For ScVMo2 (P2/m), the biaxial strain in the (010) plane is to be found at which the density equals 7.043 g/cm³ within 0.010 g/cm³. Runs are made with revPBE in SIESTA. Calculations are available only at the settings -1.5, 0, +1.5 and +3 %.

At 0 %, a value of 7.211 g/cm³ is obtained. So far the value is too high. It is known that stretching a crystal usually lowers its density, and the search is therefore moved to +1.5 %, where 7.121 g/cm³ results. On a straight line through the last two results the target lies near +2.8 %. This is approximated by +3 %, which gives 7.037 g/cm³. With this result inside the tolerance, the search is complete after three runs.